Search over pressure for a target volume per atom in SnTe (rock salt)

Using GPAW with PBE, runs for SnTe (rock salt) at different values of pressure are made until the volume per atom comes within 0.2 Å³ of 31.5 Å³. Available settings for the runs: 0, 1.5, 3 and 6 GPa, and no others.

First run at 3 GPa: 30.6 Å³. Because pressure lowers the volume per atom, a value that is too low means stepping toward 0 GPa. Result: 32.6 Å³. Drawing a straight line through the two latest results puts the target at about 1.7 GPa, so 1.5 GPa is used as the nearest available setting. Result: 31.5 Å³. That is within tolerance, so the search stops here.